This search looks for the share of Se replaced by S that gives YCuSeO (P4/nmm) a lattice parameter a of 3.8748 Å ± 0.0030 Å. The runs are made with MACE-MPA-0+D3(BJ) in MACE. The available settings are limited to 0, 25, 50, 75 and 100 %.

The search begins at 25 %, which gives 3.8653 Å. The value is below the target. With one point the direction is unknown. A second run at 50 % gives 3.8522 Å. A straight line through the last two runs reaches the target near 7 %. The nearest available setting is 0 %, which gives 3.8751 Å. The result is close enough to the target. No further runs are needed.